### A crystal with a chosen formation energy among crystals of three elements

We looked for a crystal among 12 crystals of three elements whose formation energy is -0.33 eV/atom, within 0.07 eV/atom, calculating one candidate at a time using r2SCAN in VASP 6.6.1. For reference, here is the mean nearest-neighbour distance of every candidate, taken from previous calculations.

```
candidate     structure  mean nearest-neighbour distance (Å)
GeSn2Pb3             Cm                                 2.77
Al8CuAg3           C222                                 2.61
Zr2TaN3          I4/mmm                                 2.23
TaRuBi     half-Heusler                                 2.72
ZrMoN2           P4/mmm                                 2.23
RbInTe2          I4/mcm                                 3.06
Sc3AlO6             R-3                                 1.99
MgHgSe2            P3m1                                 2.61
Co4Si3Ge           P2_1                                 2.27
Cd3SnTe4           Imma                                 3.04
SnSbO4            I-4m2                                 2.09
Ir7Si2Ge2          P3m1                                 2.45
```

Earlier results for crystals of three elements show that those with a larger mean nearest-neighbour distance mostly have a higher formation energy. This guides the choice of the next candidate.

Starting with Ir7Si2Ge2, the calculated formation energy is -0.15 eV/atom.

Since the value is too high, the next candidate should have a smaller mean nearest-neighbour distance. That is Co4Si3Ge, at 2.27 Å, and it yields -0.32 eV/atom.

That matches the target of -0.33 eV/atom, and the search ends with this crystal.